Screening films that contain tin by electron affinity

Which of the 12 films that contain tin has an electron affinity of 5.8 eV, within 0.1 eV, is found by calculating candidates in turn with PBEsol in the unnamed code. For each candidate, the mean nearest-neighbour distance is already available from previous calculations:

| candidate | crystal structure | film | mean nearest-neighbour distance (Å) |
|---|---|---|---|
| MgSnAs2(11-20) | R3m | 8.6 Å | 2.5534 |
| Ge4Sn2Te3Se3(010) | Cm | 6.3 Å | 2.6389 |
| Li2SnN2(11-20) | P-3m1 | 6.5 Å | 2.0340 |
| SnSiO4(110) | C222_1 | 10.2 Å | 1.6949 |
| Zn2Sn2SO5(001) | – | 12 Å, S at the surface | 2.0021 |
| Sn2PbSe3(001) | – | 9 Å, Sn at the surface | 2.9112 |
| SnPb2Se3(100) | Immm | 4.3 Å | 2.7658 |
| SnPb4Se5(110) | I4/mmm | 6.1 Å | 2.7665 |
| Sn3Te2Se(10-10) | P-3m1 | 15.1 Å | 2.9383 |
| Ge2SnO6(001) | C2/c | 7.9 Å | 1.8128 |
| Ge3Sn3Te3SeS2(010) | Cm | 12.4 Å | 2.6167 |
| BeAg2SnS4(100) | I-4 | 5.6 Å | 2.1999 |

Earlier results for films that contain tin show that those with a larger mean nearest-neighbour distance mostly have a smaller electron affinity. This guides the choice of the next candidate.

The first candidate is SnPb4Se5(110). Its electron affinity comes out at 3.2 eV.

Since the value is below the target, we move to a smaller mean nearest-neighbour distance and take SnSiO4(110), whose mean nearest-neighbour distance is 1.6949 Å. The result is 5.8 eV.

This crystal meets the target 5.8 eV within the tolerance, so it is the one sought. The search ends after two runs.